The task is to find the strain along [111] under uniaxial stress that gives BaTe (rock salt) a band gap of 1.321 eV. The result may differ from the target by 0.009 eV. Each run uses PBE+D3 in PySCF 2.15.1. The structures used here were not relaxed with the same method. Their relaxation had been done with PBEsol. We can run calculations at the following settings only: -4.5, -3, -1.5 and 0 %.

A first calculation at 0 % yields 1.385 eV.

With the starting setting at the edge of what is available and its result above the target, the search can only proceed in one direction. It moves to -1.5 %, where the calculation returns 1.325 eV.

The result lies within the tolerance. The search took two runs in total.